The electronic permittivity of TiO2 (P4_2/mnm) was calculated with the unnamed plane-wave code at the PBE level for several values of the strain along [001] under uniaxial stress, until a value of 7.734 was reached within 0.009. The available settings are restricted to -2.4, -1.6, -0.8 and 0 %.

At 0 %, a value of 7.847 was obtained. The first run sat at the edge of the available settings and exceeded the target. The search therefore moved inward to −1.6 %, where the result was 7.729. The target of 7.734 is thus met within the tolerance, and the search was concluded after two runs.